**Matching a wanted elastic constant C33 within crystals of space group R-3m**

This search looks among 9 crystals of space group R-3m for one whose elastic constant C33 equals 187.83 GPa, within 10.00 GPa. Candidates are calculated one after the other with SevenNet-l3i5 in SevenNet.

Earlier calculations provide the volume per atom for every candidate, as shown in the following table.

```
candidate    volume per atom (Å³)
Sc2GeTe2Se2                 29.79
SrZnO2                      19.49
Sn2SeS3                     25.43
CdPbSe2                     26.65
Mn3Ni3Ge2                   11.47
Hf2Cr3CN4                   10.18
Cu3Rh3Sn2                   15.25
Ti4Cr2AlSn                  15.85
Co3Ru4                      12.71
```

The choice of candidates is guided by earlier results for crystals of space group R-3m: there, a larger volume per atom mostly comes with a lower elastic constant C33.

The first crystal to be calculated is Co3Ru4, and the result is 460.08 GPa. Since the value is too high, a candidate with a larger volume per atom is chosen next. This is Sn2SeS3, whose volume per atom is 25.43 Å³, and its result is 69.13 GPa. By a straight line through the two latest results, the target lies near a volume per atom of 21.57 Å³. So next is SrZnO2, at 19.49 Å³: 191.28 GPa. That meets the target of 187.83 GPa within the tolerance, and the search stops after three runs.